### Selecting from crystals that contain oxygen by density

This entry identifies which of 11 crystals that contain oxygen has a density of 3.11 g/cm³, within 0.10 g/cm³. It calculates the density for one candidate at a time with PBEsol+D3(BJ) in SIESTA. Below, the table shows the mean atomic mass of each candidate, available beforehand.

```
candidate  structure  mean atomic mass (u)
BaCdC2O6        R-3m                    37
SiGeSn2O8       Pmmm                    39
Sr6SnPbO2      Fm-3m                    88
GaIn3O6           R3                    51
Al3InO6           R3                    29
Mg3ZnO4         Cmmm                    25
In2Si2O7        C2/m                    36
SrCa2P2O8       R-3m                    28
LaSO            Cmce                    62
BeO         wurtzite                    13
LuGaO3      P6_3/mmc                    59
```

Among crystals that contain oxygen, a higher mean atomic mass mostly goes with a higher density, according to earlier results. The search uses this to choose candidates. BaCdC2O6 comes first and gives 4.61 g/cm³. The value is too high, so BeO, with a lower mean atomic mass of 13 u, comes next and gives 3.05 g/cm³. The crystal therefore fits the target, which ends the search.